Screening crystals of space group P3m1 for a given minimum direct gap

Among 15 crystals of space group P3m1, we look for a minimum direct gap of 2.49 eV, within 0.10 eV. The minimum direct gap of each candidate is calculated in turn, with r2SCAN in GPAW 26.7.0. Keep in mind that the structures were not relaxed with the same method: the relaxation was done with PBE.

The mean atomic mass of all candidates is known beforehand and is given in the table.

```json
[
  {"candidate": "NaAuCl2", "mean atomic mass (u)": 73},
  {"candidate": "Al2GaInN4", "mean atomic mass (u)": 37},
  {"candidate": "SiGe7", "mean atomic mass (u)": 67},
  {"candidate": "ZnPbS2", "mean atomic mass (u)": 84},
  {"candidate": "NaAgCl2", "mean atomic mass (u)": 50},
  {"candidate": "YAl3N4", "mean atomic mass (u)": 28},
  {"candidate": "ZnSnSeS", "mean atomic mass (u)": 74},
  {"candidate": "NaCuCl2", "mean atomic mass (u)": 39},
  {"candidate": "ZnHgS2", "mean atomic mass (u)": 83},
  {"candidate": "AlGa2As3", "mean atomic mass (u)": 65},
  {"candidate": "Cd6TeSe4S", "mean atomic mass (u)": 96},
  {"candidate": "YScInN3", "mean atomic mass (u)": 48},
  {"candidate": "Al3AsP2", "mean atomic mass (u)": 36},
  {"candidate": "Si2Sn", "mean atomic mass (u)": 58},
  {"candidate": "HfSiC2", "mean atomic mass (u)": 58}
]
```

Earlier results for crystals of space group P3m1 suggest a trend: a higher mean atomic mass usually comes with a smaller minimum direct gap. The choice of candidates follows this trend.

The search starts at Cd6TeSe4S, and the minimum direct gap we obtain is 0.36 eV. Since we are below the target, we move to a lower mean atomic mass. The candidate is NaAgCl2 (50 u), and it gives 2.54 eV. So this crystal fits the target within the tolerance, and we stop here.